The aim was to find the biaxial strain in the (010) plane at which the mean nearest-neighbour distance of Al2CoNi (P2/m) reached 2.4533 Å, within 0.0040 Å. Calculations with PBEsol in GPAW were used. Runs were possible only at -1.5, -0.75, 0, +0.75 and +1.5 %.

At 0 %, the first run gave 2.4793 Å.

It is known that stretching a crystal usually moves its atoms apart. Because the current value was too high, -0.75 % was chosen next. It gave 2.4602 Å.

The direction was right, the step too small. The next run, at -1.5 %, gave 2.4416 Å.

No available setting satisfied the tolerance. The two neighbouring runs, -1.5 % and -0.75 %, enclosed 2.4533 Å between them. The nearer result belonged to -0.75 % (2.4602 Å), and linear interpolation indicated about -1.03 %.